# Finding the pressure at which InGeSbTe4 (I-4m2) reaches a target mean nearest-neighbour distance

In this exercise, we look for the pressure at which InGeSbTe4 (I-4m2) has a mean nearest-neighbour distance of 2.91 Å, to within 0.01 Å. The calculations use PBEsol in CP2K 2026.2. The available runs cover 0, 2, 4, 6 and 8 GPa, and no other settings.

Starting at 0 GPa, we obtain 2.99 Å. At this point the result is too high, and pressure usually brings the atoms closer together. The search therefore continues with 2 GPa, which yields 2.95 Å. A straight line through the last two runs reaches the target at about 4.0 GPa. The nearest available setting is 4 GPa, which gives 2.91 Å. This lies within the tolerance of the target, so no further runs are needed.